Selecting one of the crystals with the wurtzite structure by its density

Among 10 crystals with the wurtzite structure, one is sought whose density lies within 0.10 g/cm³ of 5.66 g/cm³. Each candidate is calculated in turn with AM05 in Quantum ESPRESSO. Known mean atomic mass of the candidates:

| candidate | mean atomic mass (u) |
|---|---|
| BP | 20.9 |
| InP | 72.9 |
| AlP | 29.0 |
| GaP | 50.3 |
| InN | 64.4 |
| InSb | 118.3 |
| ZnTe | 96.5 |
| CdS | 72.2 |
| ZnS | 48.7 |
| MgS | 28.2 |

Earlier results for crystals with the wurtzite structure show that those with a higher mean atomic mass mostly have a higher density. This guides the choice of candidates.

1. First to be calculated is MgS, with 2.06 g/cm³.
2. Below target. Next: ZnTe, higher mean atomic mass (96.5 u). Result: 5.66 g/cm³.

This is the crystal that was sought, and the search ends.